### The mean nearest-neighbour distance of crystals that contain tungsten and a search for a set value

There are 14 crystals that contain tungsten to choose from. We want one with a mean nearest-neighbour distance of 2.26 Å, give or take 0.03 Å. We calculate one candidate at a time with SevenNet-l3i5 in SevenNet.

Below is the known mean atomic mass for each candidate.

| candidate | structure | mean atomic mass (u) |
|---|---|---|
| WMoN | I4_1md | 98 |
| Ta2RuW | Heusler | 162 |
| RuW | R-3m | 142 |
| PtW3 | Cu3Au type | 187 |
| ZrWN2 | P4/mmm | 76 |
| RuW3CN3 | P3m1 | 88 |
| NbW | Cmme | 138 |
| Ag3W | I4/mmm | 127 |
| NiPdW2 | Pmmm | 133 |
| TaW4C5 | P-6m2 | 98 |
| WC | zinc blende | 98 |
| Sr2NiWO6 | Fm-3m | 51 |
| WSi | CsCl type | 106 |
| WSiGe | Cmmm | 95 |

For crystals that contain tungsten, earlier results show that the mean atomic mass and the mean nearest-neighbour distance mostly rise together. So a higher mean atomic mass points to a larger mean nearest-neighbour distance. I chose candidates with this in mind. Our first candidate is RuW, with a calculated mean nearest-neighbour distance of 2.78 Å. Since the result is too high, we look for a lower mean atomic mass. ZrWN2 has 76 u. Its result is 2.24 Å. This is within the tolerance of the target. So this is the crystal we were looking for.